## Selecting among crystals with the rock-salt structure by density

Among 14 crystals with the rock-salt structure, one with a density of 10.84 g/cm³ is wanted, to within 0.40 g/cm³. The density is obtained for each candidate in turn with TPSS, using VASP 6.6.1. The mean atomic mass of each candidate is already known and is listed below.

```
candidate  mean atomic mass (u)
YP                           60
SrS                          60
CeS                          86
HfGe                        126
HfC                          95
HfN                          96
LaSe                        109
NaBr                         51
LaP                          85
LiI                          67
ScP                          38
LaO                          77
VN                           32
AlSb                         74
```

In earlier results for crystals with the rock-salt structure, a higher density was mostly found where the mean atomic mass was higher. This relation, limited to crystals with the rock-salt structure, is used to select candidates.

The first candidate is LiI, with a density of 4.28 g/cm³.

Since the result falls short of the target, HfGe is chosen next for its higher mean atomic mass of 126 u. Its value is 10.72 g/cm³.

This is the crystal sought, as its value is close enough to 10.84 g/cm³.